A target minimum direct gap: choosing among crystals of two elements

To find which of 8 crystals of two elements has a minimum direct gap of 1.33 eV, within 0.10 eV, we run revPBE+D3(BJ) calculations in VASP 6.6.1 on one candidate at a time. The crystal structures were relaxed beforehand with another method, PBEsol.

Each candidate's mean atomic mass is already available:

```
candidate	structure	mean atomic mass (u)
Si3N4	I-43d	20.0
Si3N4	P6_3/m	20.0
In2O3	R-3c	55.5
Rb3Sb	P6_3/mmc	94.5
ZnSe	zinc blende	72.2
Ga2O3	C2/m	37.5
Ge3N4	P6_3/m	39.1
GaP	R-3m	50.3
```

We can use a trend from earlier results: in crystals of two elements, a higher mean atomic mass usually comes with a smaller minimum direct gap. We start with Ga2O3. Its minimum direct gap comes out as 2.39 eV. That is too high, so the next crystal should have a higher mean atomic mass: In2O3, with 55.5 u. It gives 1.36 eV. That is close enough to the target of 1.33 eV, so this crystal is the answer.